We look for a crystal with an effective electron mass of 0.453 mₑ, give or take 0.020 mₑ, among 8 crystals that contain caesium. The calculations use revTPSS in VASP and are done for one candidate at a time. The atomic positions and cell shapes come from an earlier relaxation with PBE. The table below lists the band gap for each candidate, taken from earlier calculations.

\begin{tabular}{lrr}
\hline
candidate & structure & band gap (eV) \\
\hline
Cs4TeSe5 & Cm & 0.929 \\
Cs4Te5Se & Cm & 0.603 \\
Cs2KScH6 & Fm-3m & 3.353 \\
CsBa2AsCl2 & P-6m2 & 1.252 \\
Cs2Te3 & Cmc2\_1 & 0.632 \\
CsRbKScH6 & F-43m & 3.410 \\
Cs2Se3 & Cmc2\_1 & 0.935 \\
Cs2TeSe2 & Cmc2\_1 & 0.938 \\
\hline
\end{tabular}

We can be guided by a trend seen before in crystals that contain caesium: those with a larger band gap mostly have a larger effective electron mass.

The first candidate is Cs2TeSe2, and its effective electron mass comes out as 0.498 mₑ. This is too high, so we turn to a crystal with a smaller band gap: Cs2Te3, with 0.632 eV. It gives 0.440 mₑ. Since this crystal meets the target, the search is finished after two runs.